Target: a heat capacity at 300 K of 18.98 J/(K·mol of atoms), give or take 0.30 J/(K·mol of atoms). Candidates: 10 crystals of space group P-43m. Method: PBEsol in Quantum ESPRESSO, one crystal per run.

Known volumes per atom of the candidates, from earlier calculations:

| candidate | volume per atom (Å³) |
|---|---|
| Cd3HgSe4 | 28.40 |
| Si7C | 17.15 |
| Cu3AsSe4 | 20.96 |
| Na5Li3Te4 | 28.54 |
| Zn3HgS4 | 20.58 |
| MgHg3Te4 | 34.43 |
| Si4GeC3 | 12.58 |
| Si5Sn3 | 25.03 |
| Al3InAs4 | 24.09 |
| ScB3N4 | 7.72 |

The choice is guided by earlier results for crystals of space group P-43m, in which a larger volume per atom mostly meant a higher heat capacity at 300 K.

We start with Cd3HgSe4, which gives 24.15 J/(K·mol of atoms).

Above target. Next is Si7C, with a smaller volume per atom of 17.15 Å³. Result: 19.15 J/(K·mol of atoms).

So this is the crystal we were looking for.